This section determines the pressure that brings the basal-plane product of resistivity and mean free path of Ru (hcp) to 4.969 ×10⁻¹⁶ Ω m² within 0.008 ×10⁻¹⁶ Ω m². The calculations use PBEsol in the unnamed code. The calculations cover only the settings 0, 4, 8, 12 and 16 GPa.

The search opens with a run at 0 GPa. It yields 5.130 ×10⁻¹⁶ Ω m². With the first run at the outermost setting and its value too high, all remaining settings lie on a single side. The calculation therefore continues with 4 GPa, which yields 5.087 ×10⁻¹⁶ Ω m². A straight line through the last two runs reaches the target at about 15.0 GPa. The nearest available setting is 16 GPa, and it gives 4.965 ×10⁻¹⁶ Ω m². The value falls within the tolerance, which concludes the search.